Calculations with r2SCAN in VASP 6.6.1 were used to find at which share of S replaced by Se the density of LiS (P6_3/mmc) came to 2.0 g/cm³, within 0.1 g/cm³. No runs were possible at settings other than 0, 25, 50, 75 and 100 %.

The first calculation was done at 25 % and gave 2.5 g/cm³.

The value was above the target. With only one run the direction was unknown, so a second run followed at 0 %, giving 2.0 g/cm³. This met the target within the tolerance. In all, two runs were made.